The question is which of 8 films that contain carbon reaches an electron affinity of 4.64 eV, with a tolerance of 0.10 eV. SCAN calculations in VASP test one candidate at a time. The calculations start from structures already relaxed with PBE.

The following values of band gap for the candidates come from earlier calculations.

```
candidate        crystal structure                    film  band gap (eV)
SiC2(11-20)                   P3m1                   5.9 Å           0.51
Si5Ge2C(100)                   I-4                   5.3 Å           0.73
SiGe2C3(010)                    Cm                   9.6 Å           0.20
MgC2(001)                   I4/mmm                  14.1 Å           2.61
PbCO3(010)                    Pnma                  10.5 Å           3.79
SiC(11-20)                   P-6m2                  10.8 Å           0.81
CsCSN(100)                       –   8 Å, S at the surface           4.64
Cs2TeC2SN2(100)                  –  8 Å, Te at the surface           4.09
```

For films that contain carbon, earlier results show that the electron affinity is mostly smaller when the band gap is larger, so the next candidate is chosen with that in mind.

1. First up is SiC(11-20), with a result of 4.41 eV.
2. That is too low, so a crystal with a smaller band gap comes next: SiC2(11-20), with 0.51 eV. It gives 4.69 eV.

It is therefore the crystal that was sought, and no further candidates need checking.